Our aim is a Fermi velocity of 3.112 ×10⁵ m/s for MnTe (NiAs type), within 0.010 ×10⁵ m/s. The setting to vary is the biaxial strain in the (11-20) plane, and each run is a PBEsol calculation in GPAW. Runs can be done at 0, +0.5, +1 and +1.5 %, but not at any setting in between or beyond.

We start at 0 % and get 3.035 ×10⁵ m/s. The value from the first run, taken at one end of the settings, is too low. Settings on one side are all that is left to try. Next comes +1 %, giving 3.131 ×10⁵ m/s. With the target somewhere between the results at 0 % and +1 %, the next choice is +0.5 %. That gives 3.081 ×10⁵ m/s. No setting hits the target. The target of 3.112 ×10⁵ m/s lies between the results for +0.5 % and +1 %, which are neighbouring settings, but neither is close enough. The nearest is +1 % with 3.131 ×10⁵ m/s. A straight line between the two results reaches the target at about +0.81 %.